Which of 12 crystals that contain barium has a volume per atom of 13.9 Å³, to within 0.8 Å³? To answer this, candidates are calculated one after another with LDA, using GPAW. The search can draw on the mean atomic mass, which is known for each candidate and listed below.

| candidate | structure | mean atomic mass (u) |
|---|---|---|
| Ba2InSbO6 | P4/mmm | 60.72 |
| BaNi2As2 | I4/mmm | 80.91 |
| BaAuAs | P-6m2 | 136.41 |
| Ba2FeI6 | Fm-3m | 121.32 |
| BaLiBi | P6_3/mmc | 117.75 |
| Ba2TaFeO6 | P4/mmm | 60.74 |
| BaRh2 | cubic Laves | 114.38 |
| Ba2Mg4BiAs3 | Cm | 80.56 |
| Ba3Pb2 | P4_32_12 | 165.28 |
| BaO | P4_2/mnm | 76.66 |
| BaMg2As2 | P-3m1 | 67.16 |
| BaBr2 | Pnma | 99.05 |

The choice among the candidates draws on earlier results for crystals that contain barium, in which those with a higher mean atomic mass mostly also have a larger volume per atom.

1. The first candidate is BaMg2As2, whose volume per atom comes out as 25.7 Å³.
2. Because the result is too high, a candidate with a lower mean atomic mass followed, namely Ba2InSbO6 with 60.72 u. The calculated value is 13.9 Å³.

As this agrees with the target of 13.9 Å³, the crystal in question is the one sought, found after two runs.